Finding the biaxial strain in its plane that gives MoSeS (single layer) a chosen band gap

The question here is at which biaxial strain in its plane the band gap of MoSeS (single layer) comes to 1.240 eV, to within 0.010 eV. Calculations with GFN1-xTB in tblite 0.8.0 are used to find it. Calculations can be run only at the settings 0, +0.5, +1 and +2 %.

At +0.5 %, the first calculation yields 1.157 eV.

This is too low, and a single run does not tell us which way to go, so we make a second run at 0 %. It gives 1.234 eV.

This value is close enough to the target, so the search is finished.